## Search over the thickness of a film with (100) faces for a target minimum direct gap in Al4GaP5 (I-4)

At which thickness of a film with (100) faces does Al4GaP5 (I-4) attain a minimum direct gap of 1.013 eV (tolerance 0.020 eV)? This is addressed with PBEsol calculations performed in VASP. Calculations are available only at the following settings: 4.3, 8.6, 13 and 17.3 Å.

The first run, at 8.6 Å, gives 0.936 eV. This is below the target. A second run at 17.3 Å establishes the direction and gives 1.109 eV. The results at 8.6 Å and 17.3 Å bracket the target. A run at 13 Å, between them, yields 1.018 eV. This lies within the tolerance, and the search ends.

All runs described above are listed below in the order performed.

```
thickness (Å)  minimum direct gap (eV)
8.6                              0.936
17.3                             1.109
13                               1.018
```